At what biaxial strain in the (0001) plane does the volume per atom of ScGa2InO6 (R3) come to 10.75 Å³, within 0.02 Å³? To answer this, we carried out PBEsol calculations with Quantum ESPRESSO 7.5. Runs could be performed only at -1.5, -0.75, 0, +0.75 and +1.5 %.

Starting at -1.5 %, we obtain 10.69 Å³. Our value is too low. We know that stretching a crystal usually gives it more volume, so the next setting to try is 0 %, and it yields 10.87 Å³. Fitting a straight line to the last two points gives an estimate of about -1.00 %. The next run is at the nearest available setting, -0.75 %, and gives 10.78 Å³. The search ends without a setting that satisfies the tolerance. Although the target of 10.75 Å³ falls between the results at -1.5 % and -0.75 %, both miss it by more than the tolerance. The nearer result is that of -0.75 %, at 10.78 Å³, and interpolating linearly gives about -1.00 %.